This record follows a search through 12 crystals that contain scandium for a maximum zone-centre phonon frequency without LO shift of 605.8 cm⁻¹, within 20.0 cm⁻¹. Each candidate is calculated in turn with PET-MAD-S 1.6, using UPET. For each candidate, the mean nearest-neighbour distance from earlier calculations is as follows.

```json
[
  {"candidate": "Sc3GaC", "structure": "Pm-3m", "mean nearest-neighbour distance (Å)": 2.41},
  {"candidate": "ScBi", "structure": "rock salt", "mean nearest-neighbour distance (Å)": 3.01},
  {"candidate": "Sc3InN4", "structure": "Pm-3m", "mean nearest-neighbour distance (Å)": 2.27},
  {"candidate": "ScGaSb2", "structure": "R-3m", "mean nearest-neighbour distance (Å)": 2.90},
  {"candidate": "ScGaIn2N4", "structure": "P3m1", "mean nearest-neighbour distance (Å)": 2.06},
  {"candidate": "YSc2GaN4", "structure": "I-4m2", "mean nearest-neighbour distance (Å)": 2.22},
  {"candidate": "ScTiN2", "structure": "R-3m", "mean nearest-neighbour distance (Å)": 2.16},
  {"candidate": "Sc2GeTe2S2", "structure": "I-4m2", "mean nearest-neighbour distance (Å)": 2.72},
  {"candidate": "Y6ScInN8", "structure": "P2/m", "mean nearest-neighbour distance (Å)": 2.39},
  {"candidate": "YSc2F9", "structure": "Cmmm", "mean nearest-neighbour distance (Å)": 2.03},
  {"candidate": "ScAl5N6", "structure": "P3m1", "mean nearest-neighbour distance (Å)": 1.91},
  {"candidate": "ScRh6Se2C2", "structure": "Pm", "mean nearest-neighbour distance (Å)": 2.13}
]
```

For crystals that contain scandium, earlier results suggest that a larger mean nearest-neighbour distance usually comes with a lower maximum zone-centre phonon frequency without LO shift, and the search follows this.

The first candidate is ScGaSb2, whose maximum zone-centre phonon frequency without LO shift comes out at 205.2 cm⁻¹.

Since the value falls short of the target, YSc2GaN4 was taken next because of its smaller mean nearest-neighbour distance of 2.22 Å. The result is 598.1 cm⁻¹.

This is the crystal we were looking for, and the search ends here.